This search goes through 10 crystals of three elements looking for a band gap of 1.86 eV within 0.20 eV. The band gap of each candidate comes from a separate TASK calculation in GPAW. Before these calculations, the crystal structures had been relaxed with r2SCAN.

For every candidate the mean atomic mass is known in advance, as shown here.

```
candidate  structure  mean atomic mass (u)
HfZnN2          R-3m                 67.97
MgZnO2          Pmmn                 30.42
Na2BrCl       P4/nmm                 40.33
AlSbAs2         P3m1                 74.65
ScAgSe2        I-42d                 77.69
AlIn3As4       P-43m                 83.89
Ge2Sb2Te5         Cm                114.09
ZrSiC2          P3m1                 35.83
ZrHf2O6       I4/mmm                 60.47
NaIrS2         P-3m1                 69.83
```

For crystals of three elements, earlier calculations suggest that as mean atomic mass rises, band gap tends to fall. The choice of the next candidate follows this trend.

The first candidate is Ge2Sb2Te5, and its band gap comes out at 0.00 eV.

Too low, so we pick a candidate with a lower mean atomic mass. AlIn3As4 has 83.89 u and gives 1.35 eV.

Drawing a straight line through the two latest results, we expect the target near a mean atomic mass of 72.48 u. The closest remaining candidate is AlSbAs2 (74.65 u), which gives 0.33 eV.

This did not go as the rule of thumb suggested: AlSbAs2 took us further from the target, so there is more to it than the mean atomic mass. Since we fell short, the next choice is HfZnN2, with a lower mean atomic mass of 67.97 u. Its result is 2.37 eV.

A straight line through the last two results puts the target at a mean atomic mass of about 69.64 u. Of the candidates left, NaIrS2 comes nearest with 69.83 u, and it gives 1.86 eV.

This crystal meets the target within the tolerance. The search took five runs in total.